The question is which of 8 films that contain nitrogen has an ionisation energy of 5.259 eV, within 0.080 eV. It is answered by calculating the ionisation energy of the candidates one by one, with PW91 in Quantum ESPRESSO 7.5. Before these calculations, the crystal structures had been relaxed with PBE. Before the search is started, the known values of band gap for the candidates are listed, taken from earlier calculations.

```
candidate       crystal structure                     film  band gap (eV)
In2PN(11-20)                 P3m1                    7.8 Å           0.63
LuN(001)                        –  10 Å, Lu at the surface           0.36
Sc5AlN6(100)                 C2/m                   14.2 Å           0.22
NbN(110)                   I4_1md                    5.1 Å           0.15
Sc2AlN3(10-10)              P-3m1                   10.8 Å           0.94
LuScN2(001)                     –  10 Å, Sc at the surface           0.34
MgSiN2(110)                 I-42d                    6.5 Å           2.33
Si3N4(0001)                P6_3/m                    4.4 Å           1.20
```

For films that contain nitrogen, the band gap and the ionisation energy have mostly risen together in earlier results: a larger band gap went with a higher ionisation energy. The next candidate is chosen on this basis.

1. The search is started with Si3N4(0001). Its ionisation energy comes out as 5.895 eV.
2. A smaller band gap should bring the value down, so In2PN(11-20) is chosen, with 0.63 eV. Its result is 5.291 eV.

This crystal is therefore the one that was looked for, and the search is complete.